## Locating a desired volume per atom among crystals that contain aluminium

Which of 15 crystals that contain aluminium has a volume per atom of 16.03 Å³, within 0.40 Å³? Candidates were calculated one after another with OFR2 in VASP 6.6.1. The mean atomic mass of each candidate is already known and listed below.

| candidate | structure | mean atomic mass (u) |
|---|---|---|
| TaAl3 | I4/mmm | 65.5 |
| TiAl5Rh | P4/mmm | 40.8 |
| Ba2ScAl3O8 | P3 | 37.8 |
| TiAl5Ir | P4/mmm | 53.6 |
| Zr3Al3PdRh2 | P-62m | 74.1 |
| AlAs | rock salt | 51.0 |
| LaLuAl2O6 | P4/mmm | 46.4 |
| AlGaSbAs | R3m | 73.3 |
| Al2AsP | P-6m2 | 40.0 |
| TiAl5Co | P4/mmm | 34.5 |
| Nb3Al | Pm-3n | 76.4 |
| Al4CuW | I4/mmm | 59.2 |
| Al3GaSb4 | R3m | 79.7 |
| Nb6AlSb | F4_132 | 88.3 |
| Nb2Al3Pt | P6_3/mmc | 77.0 |

Among crystals that contain aluminium, a higher mean atomic mass has mostly gone with a larger volume per atom in earlier results. The search was guided by this relation.

With Al3GaSb4 as the first candidate, the volume per atom is 28.87 Å³. Being too high, the value calls for a lower mean atomic mass. For TiAl5Co, with 34.5 u, the result is 14.94 Å³. From the last two results, a straight line meets the target at a mean atomic mass of roughly 38.0 u. Among those left, Ba2ScAl3O8 is nearest with 37.8 u, and its result is 15.53 Å³. Following the linear estimate of about 40.6 u for the mean atomic mass, the next candidate was TiAl5Rh (40.8 u), which yields 15.84 Å³. The search among crystals stopped here, with the sought crystal identified after four runs.